For TiO2 (P6_222) we are looking for the biaxial strain in the (10-10) plane that gives a minimum direct gap of 3.286 eV, with a tolerance of 0.010 eV. The calculations use PBE in VASP 6.6.1. The list of possible settings is short: -2, -1, 0, +1 and +2 %. Nothing outside that list can be run.

First we try 0 %. The result is 3.398 eV. That is too high, and from one run we can't tell which way to go. So we try -2 % as well, which gives 3.486 eV.

Putting a straight line through the last two results puts the target at roughly +2.5 %. The closest setting is +2 %, and there we get 3.281 eV. That is within the tolerance, and the search stops after three runs.